At which biaxial strain in the (001) plane does the density of SnPbSeS (Pmm2) come to 6.74 g/cm³? The tolerance is 0.01 g/cm³. To answer this, I ran r2SCAN calculations in VASP. Results can be computed for -2.25, -1.5, -0.75 and 0 %, but not for any other setting.

A first run is made at 0 %. It gives 6.58 g/cm³. So far the result is too low. Since stretching a crystal usually lowers its density, the next setting should be -0.75 %. The run with -0.75 % gives 6.63 g/cm³. Following a straight line through the last two points, the target lies near -2.40 %. The next run is therefore at -2.25 %. It gives 6.74 g/cm³. This is within the tolerance. The search is complete.